Out of 10 films that contain sulfur, which one has an ionisation energy of 5.7 eV, to within 0.1 eV? I calculated the candidates one by one with r2SCAN+rVV10 in the unnamed plane-wave code. From earlier calculations, the band gap of each candidate is already known:

```
candidate	crystal structure	film	band gap (eV)
Cu2GeSe2S(100)	Cmc2_1	17.3 Å	0.581
KCSN(010)	Pbcm	9.9 Å	4.681
Li3PS4(100)	I-42m	5.5 Å	3.094
CdS(10-10)	wurtzite	10.7 Å	1.843
CuSbS2(100)	Pnma	12.0 Å	0.321
Mg2AlAgS4(100)	I-42m	5.7 Å	1.996
CdSO4(100)	Pmn2_1	13.0 Å	3.608
InAgS2(100)	Pna2_1	10.5 Å	1.175
GaAg2BS4(100)	I-4	8.2 Å	2.005
SnPbSeS(11-20)	R3m	6.4 Å	0.412
```

To choose the next candidate, it helps that for films that contain sulfur a larger band gap has mostly gone with a higher ionisation energy in earlier results.

For the first calculation I took CdS(10-10). The result is 6.2 eV. This is too high. Going to a smaller band gap leads to InAgS2(100), at 1.175 eV, which gives 5.9 eV. A linear estimate based on the last two results points to a band gap of around 0.730 eV. I took Cu2GeSe2S(100), whose band gap of 0.581 eV is closest, and got 4.9 eV. So the search stops here without a hit. From what we have computed and the rule we followed, the band gap of the wanted crystal should lie between 0.581 eV and 1.175 eV. None of the remaining untried candidates lies there, and the nearest value we found was 5.9 eV, for InAgS2(100).